Screening tungsten-doped crystals that contain oxygen for a chosen change in volume per atom

I look among 8 tungsten-doped crystals that contain oxygen for one with a change in volume per atom of -1.006 %, to within 0.100 %. Each candidate is calculated in turn with PBE in the unnamed code.

Table of distance to the site's neighbours for the candidates, taken from earlier calculations:

```
candidate  crystal structure                     defect  mean distance to neighbours (Å)
K2TaNbO6              P4/mmm  W-doped, cell of 40 atoms                           1.9572
HfO2                  P2_1/c  W-doped, cell of 24 atoms                           2.1220
TaNbO5                  Immm  W-doped, cell of 28 atoms                           1.9075
Ca2NbBiO6               Amm2  W-doped, cell of 40 atoms                           1.8326
TaAlN2O                   Cc  W-doped, cell of 30 atoms                           1.8992
TaNbAl2O8               Pnc2  W-doped, cell of 48 atoms                           1.9827
VO2                 P4_2/mnm  W-doped, cell of 24 atoms                           1.9330
Mn5O8                   C2/m  W-doped, cell of 26 atoms                           1.8960
```

For tungsten-doped crystals that contain oxygen, earlier results suggest that the change in volume per atom is mostly smaller where the distance to the site's neighbours is larger. I pick candidates on that basis.

The first crystal I calculate is W-doped TaNbAl2O8, with a change in volume per atom of -0.201 %. The result is too high. Next is W-doped HfO2, with a distance to the site's neighbours of 2.1220 Å, which is larger. It gives -1.036 %. This is the crystal I was looking for, and the search ends after two runs.